Which of these 16 crystals of four elements has an effective electron mass of 0.20 mₑ, within 0.03 mₑ? We find out by calculating one candidate after another with LDA in FLEUR. Structure relaxation was done separately, with PBE.

Here is the minimum direct gap of each candidate, known from earlier calculations:

```
candidate  structure  minimum direct gap (eV)
ScAl2BiO6         R3                     2.98
MgCd2Se2S       Imm2                     0.95
LaYMgO4         I4mm                     2.79
LaLuMgO4        I4mm                     2.93
Al4SbAsP2       Pmm2                     0.65
La2AlGaO6        R-3                     4.33
Y2ScInN4       I-4m2                     0.74
ScAlAg2O4      P-3m1                     2.15
BaZrAl2O6     P4/mmm                     2.06
LaLuAl2O6       Imm2                     4.38
LaZnPO        P4/nmm                     0.48
LaAl2BiO6       Imm2                     3.11
Zn4TeSe2S        I-4                     0.92
LiTa2AgO6       Cmmm                     1.57
TiSnPb2O6      Fm-3m                     2.46
Y2GaInN4       I-4m2                     1.51
```

The choice is guided by earlier results for crystals of four elements, in which a larger minimum direct gap mostly meant a larger effective electron mass.

Starting with LaLuAl2O6, we get an effective electron mass of 0.95 mₑ.

The result is above the target, so we move to a smaller minimum direct gap. ScAlAg2O4 has 2.15 eV and gives 0.47 mₑ.

A linear estimate puts the required minimum direct gap at about 0.90 eV. Among the remaining crystals Zn4TeSe2S, at 0.92 eV, is nearest. Its result is 0.08 mₑ.

On a straight line through the last two points, the target needs a minimum direct gap of roughly 1.30 eV. Nearest among those left: Y2GaInN4, at 1.51 eV. It gives 0.21 mₑ.

That settles it. This crystal is the one looked for.